The target is an electron affinity of 4.426 eV, with a tolerance of 0.030 eV. There are 10 films that contain arsenic to choose from. We calculate them one at a time, with r2SCAN+D3(BJ) in VASP. Keep in mind how the structures were prepared. They were relaxed earlier with r2SCAN. Before we start, let us look at what is known. Earlier calculations provide the band gap of each candidate. The table lists them.

```
candidate           crystal structure    film  band gap (eV)
GaIn2SbAs2(010)                  Imm2   6.4 Å          0.478
Al5SbAs3P(010)                     Cm   4.1 Å          2.271
Al2GaSb2As(100)                  Imm2   4.3 Å          1.809
AlAs(110)                 zinc blende   6.0 Å          0.634
In2SbAs(11-20)                    R3m   6.7 Å          0.553
Ga2InSbAs2(11-20)                P3m1   4.3 Å          1.672
Al3GaIn2As3P3(010)                 Cm  18.2 Å          1.451
Ga3In2As4P(11-20)                 R3m   8.2 Å          1.410
AlGa2As3(11-20)                  P3m1  10.0 Å          1.091
Al4SbAs2P(11-20)                 P3m1  10.2 Å          1.396
```

For films that contain arsenic, a larger band gap mostly goes with a smaller electron affinity. Earlier results show this. It helps us pick the next candidate.

The first candidate is Ga3In2As4P(11-20). Its electron affinity comes out as 3.849 eV. This result is too low. So we pick a crystal with a smaller band gap. We choose In2SbAs(11-20), whose band gap is 0.553 eV. It gives 4.406 eV. This is the crystal we were looking for. The search stops here.